A maximum zone-centre phonon frequency without LO shift of 289.2 cm⁻¹, to within 10.0 cm⁻¹, is sought among 11 crystals of three elements. One candidate at a time is calculated with PET-OMat-S in UPET 0.3.1.

For each candidate, the mean atomic mass is available in advance, as shown below.

```
candidate     structure  mean atomic mass (u)
InCuAu     half-Heusler                 125.1
ZrWGe2            P-6m2                 105.1
CoPdAs             Pnma                  80.1
AlCu2Mo3         P4/mmm                  73.7
Y5InN6             C2/m                  53.6
PdPtSi4            R-3m                  69.0
YScN2            P4/mmm                  40.5
TiCo2Hg         Heusler                  91.6
SrAlSn            P-6m2                  77.8
Mn3Co2Ni           Cmmm                  56.9
Ta3SiGe4          P-43m                 107.7
```

Earlier results for crystals of three elements show that a higher mean atomic mass mostly goes with a lower maximum zone-centre phonon frequency without LO shift. This is used to guide the choice of candidates.

The first candidate is YScN2, and its maximum zone-centre phonon frequency without LO shift comes out as 506.7 cm⁻¹.

Too high a value calls for a higher mean atomic mass, and TiCo2Hg, with 91.6 u, is calculated next, yielding 205.0 cm⁻¹.

By a straight line through the last two points, the target lies near a mean atomic mass of 77.3 u. SrAlSn, with 77.8 u, comes closest and gives 323.3 cm⁻¹.

A straight line through the last two results puts the target at a mean atomic mass of about 81.8 u. Of the remaining candidates, CoPdAs comes nearest (80.1 u) and gives 288.7 cm⁻¹.

This crystal is accordingly taken as the one that was looked for, and no further crystals are examined.